Which of 16 crystals of two elements has a minimum direct gap of 4.2 eV, within a tolerance of 0.2 eV? To answer this, the minimum direct gap is computed for each candidate in turn with optB86b-vdW in VASP. The calculations rest on crystal structures obtained beforehand by relaxation with PBEsol. The mean atomic mass of each candidate is already known and is listed in the following table.

| candidate | structure | mean atomic mass (u) |
|---|---|---|
| GaN | zinc blende | 41.87 |
| InP | zinc blende | 72.90 |
| SiGe7 | C2/m | 67.06 |
| Ge3C5 | P-43m | 34.74 |
| Sr3As2 | P-3m1 | 82.54 |
| RuSi | P2_13 | 64.58 |
| Sr3As2 | R-3c | 82.54 |
| SiGe | wurtzite | 50.36 |
| ZrO2 | P2_1/c | 41.07 |
| Si5Ge3 | P-43m | 44.79 |
| AlP | wurtzite | 28.98 |
| NaN3 | C2/m | 16.25 |
| ZrO2 | P4_2/nmc | 41.07 |
| Ge3N4 | I-43d | 39.13 |
| Si7Ge3 | Imm2 | 41.45 |
| Ga2Se3 | Cc | 75.27 |

Prior results for crystals of two elements suggest that the minimum direct gap is mostly smaller where the mean atomic mass is higher, and the search makes use of this relation.

1. The first calculation concerns Ge3C5 and yields a minimum direct gap of 1.7 eV.
2. Since the value falls short of the target, the search turns to a crystal with a lower mean atomic mass, namely NaN3 (16.25 u). The result is 4.4 eV.

This crystal thus satisfies the condition of the search, which ends here.